Which of 12 crystals that contain aluminium has a maximum zone-centre phonon frequency without LO shift of 458.71 cm⁻¹, within 20.00 cm⁻¹? Candidates were calculated one at a time using PET-MAD-S 1.6+D3(BJ) in UPET.

Values of bulk modulus for all candidates, taken from previous calculations, were as follows.

```
candidate          bulk modulus (GPa)
Al3Sb2As (Imm2)                    57
Sc2Al2GaN5 (C2/m)                 229
CaAlPO (P6_3mc)                    85
Al4As3P (Pmm2)                     73
AlIn5P6 (Pm)                       69
Al2SeS (P6_3mc)                    34
CaAlSbO (P6_3mc)                   62
Al2InBi3 (I-4m2)                   44
CaAlAsO (P6_3mc)                   76
Al2In2BAs5 (Cm)                    70
Al4Se3S (P-6m2)                    32
Al3Ga4As7 (R3m)                    68
```

Among crystals that contain aluminium, earlier data showed bulk modulus and maximum zone-centre phonon frequency without LO shift mostly rising together: a higher bulk modulus usually meant a higher maximum zone-centre phonon frequency without LO shift. Candidates were picked accordingly.

1. Run one was done for CaAlSbO and gave 774.63 cm⁻¹.
2. Too high. The next candidate, Al4Se3S, had a lower bulk modulus (32 GPa) and gave 457.52 cm⁻¹.

This crystal fulfilled the target, 458.71 cm⁻¹, and the search ended after two runs.